At which biaxial strain in the (001) plane does the mean nearest-neighbour distance of La3Al2FeO9 (P4/mmm) reach 2.0768 Å? A deviation of 0.0008 Å is allowed. The runs use PET-OMat-S in UPET 0.3.1. The settings at which a calculation may be performed are restricted to 0, +0.8, +1.6 and +2.4 %.

A first calculation at +1.6 % gives 2.0718 Å.

So far the result was too low. It is known that stretching a crystal usually moves its atoms apart. That pointed to +2.4 % as the next setting. The run gave 2.0770 Å. The target is met within the tolerance. That ends the search after two runs.